## Screening crystals that contain antimony for a given bulk modulus

Which of the 8 crystals that contain antimony has a bulk modulus within 1 GPa of 67 GPa? I calculated the candidates in turn with PET-OMat-S+D3(BJ), using UPET.

Earlier calculations provide the mean nearest-neighbour distance for every candidate, as shown in the following table.

| candidate | mean nearest-neighbour distance (Å) |
|---|---|
| ScSbTeSe2 (R3m) | 2.7934 |
| AlGaInSb3 (Pm) | 2.6858 |
| In4SbAsP2 (Amm2) | 2.6099 |
| AlIn3Sb3P (R3m) | 2.5889 |
| Sb2Se3 (R-3m) | 2.8364 |
| Al4SbAsP2 (Pm) | 2.4116 |
| InSb3Te4Se2 (Cm) | 2.9307 |
| Sb4TeSe5 (Cm) | 2.8496 |

Earlier results for crystals that contain antimony show that those with a larger mean nearest-neighbour distance mostly have a lower bulk modulus, and this is used to guide the choice of candidates.

For the first candidate, ScSbTeSe2, the bulk modulus comes out as 45 GPa. Since the result is below the target, I chose a crystal with a smaller mean nearest-neighbour distance, namely AlIn3Sb3P (2.5889 Å), which gave 49 GPa. The value is too low. Moving to a smaller mean nearest-neighbour distance, the next candidate was Al4SbAsP2, with 2.4116 Å, and it gave 72 GPa. I have to report that the search did not turn up the crystal. From the data collected so far, and following the selection rule, its mean nearest-neighbour distance ought to lie between 2.4116 Å and 2.5889 Å. No candidate that has not yet been tried sits in that window. For reference, the closest result was 72 GPa for Al4SbAsP2.